Finding the pressure at which Nb5Si3 (P6_3/mcm) reaches a target lattice parameter a

For Nb5Si3 (P6_3/mcm), we look for the pressure that brings the lattice parameter a to 7.4907 Å, within 0.0050 Å. The runs are done with PBE in VASP. Runs can only be done at 0, 2, 4, 6 and 8 GPa. Nothing in between is available.

The first run, at 0 GPa, gives 7.5646 Å. The value so far is too high. Since pressure usually shortens the lattice parameters, the next run moves to 4 GPa, which gives 7.5148 Å. A straight line through the last two runs reaches the target at about 5.9 GPa. The nearest available setting is 6 GPa, which gives 7.4917 Å. This meets the tolerance, which ends the search after three runs.